### H2SeO3 (P1): the pressure that gives a chosen band gap

Calculations with rev-vdW-DF2 in VASP are used to find the pressure that brings the band gap of H2SeO3 (P1) to 4.00 eV, within 0.02 eV. Calculations can be done at 0, 2, 4 and 6 GPa and at no other setting.

A first calculation at 0 GPa yields 4.18 eV. A value that is too high at the outermost setting leaves a single direction open. The search therefore continues with 4 GPa and obtains 3.85 eV.

A straight line through the two latest results crosses the target near 2.2 GPa. The closest available setting is 2 GPa, and it yields 3.99 eV. The result lies close enough to 4.00 eV, so the search stops after three runs.